Among 11 films that contain sulfur, one with a minimum direct gap of 1.429 eV within 0.070 eV is sought. Candidates are calculated one after the other with PBEsol using VASP 6.6.1.

For each candidate, the mean nearest-neighbour distance has been determined in previous calculations, as summarised in the table below.

\begin{tabular}{lrrr}
\hline
candidate & crystal structure & film & mean nearest-neighbour distance (Å) \\
\hline
YCuSO(11-20) & R3m & 9.5 Å & 2.148 \\
Sn7Se5S2(110) & C2/m & 8.1 Å & 2.677 \\
PbS(11-20) & P6\_3mc & 4.1 Å & 2.687 \\
SrSnS3(010) & Pnma & 7.7 Å & 2.515 \\
Zn3Te2S(11-20) & P3m1 & 6.2 Å & 2.433 \\
MgZn3S4(100) & Pmn2\_1 & 5.7 Å & 2.282 \\
ZrHgS3(11-20) & R-3c & 6.6 Å & 2.428 \\
BaAg2S2(11-20) & P-3m1 & 8.6 Å & 2.612 \\
Zn5SeS4(11-20) & R3m & 5.7 Å & 2.278 \\
K2S3(100) & Cmc2\_1 & 10.7 Å & 2.493 \\
Zn3SeS2(11-20) & R3m & 7.7 Å & 2.290 \\
\hline
\end{tabular}

As earlier results for films that contain sulfur show, those with a larger mean nearest-neighbour distance mostly have a smaller minimum direct gap, and this relationship informs the order in which candidates are examined. Starting with SrSnS3(010), the calculated minimum direct gap is 1.082 eV. Since the result falls short of the target, the next candidate is chosen with a smaller mean nearest-neighbour distance. This is Zn3Te2S(11-20), with a mean nearest-neighbour distance of 2.433 Å, and its calculation yields 1.907 eV. The straight line defined by the last two results reaches the target at a mean nearest-neighbour distance of approximately 2.481 Å. The next calculation is therefore made for K2S3(100), whose mean nearest-neighbour distance of 2.493 Å is closest, and gives 1.423 eV. The deviation from the target lies within the tolerance. This crystal is accordingly the one sought, found after three runs.